This search looks for the biaxial strain in the (0001) plane at which HgZnTe2 (P3m1) has a mean nearest-neighbour distance of 2.743 Å, within 0.001 Å. Each run uses PBE in VASP. Runs are available only at -1.5, -0.75, 0, +0.75 and +1.5 %.

Starting at 0 %, the calculation gives 2.737 Å. So far the result is too low. Because stretching a crystal usually moves its atoms apart, the search moved to +0.75 %. That run gave 2.743 Å. The target of 2.743 Å is reached within the tolerance. The search ends here after two runs.